**Determination of the shear strain between [001] and [010] at which SiGe3 (Cm) attains a target mean nearest-neighbour distance**

For SiGe3 (Cm), the shear strain between [001] and [010] giving a mean nearest-neighbour distance of 2.4057 Å, with a tolerance of 0.0010 Å, was searched for. The calculations were carried out at the Tersoff level using LAMMPS. For this search, computations are limited to the settings 0, +2.25, +4.5 and +6.75 %.

A first calculation was made at 0 %, yielding 2.4101 Å. A value above the target was obtained in the first run, which used a setting at one end of the range. The search is therefore continued on the one remaining side, with +2.25 %. The result is 2.4050 Å. This lies within the tolerance, and the search is ended.